For Fe2Si (P6_3/mmc), the volume per atom depends on the pressure. We look for the setting that gives 11.04 Å³, within 0.02 Å³, using MACE-MPA-0 in MACE 0.3.16. Not every setting can be computed. The runs are limited to 0, 1.5, 3 and 6 GPa.

The search begins at 0 GPa, and this run gives 11.15 Å³.

Here the result is too high. Since pressure lowers the volume per atom, we can tell where to look rather than guess. The next run uses 1.5 GPa, and it yields 11.07 Å³.

Still short of the target, we push on in the same direction. At 3 GPa the value is 10.99 Å³.

The settings 1.5 GPa and 3 GPa are neighbours, and the target of 11.04 Å³ lies between their results. Neither result is within the tolerance, though. The closest is 1.5 GPa, with 11.07 Å³. A straight line between the two results reaches the target at about 2.1 GPa.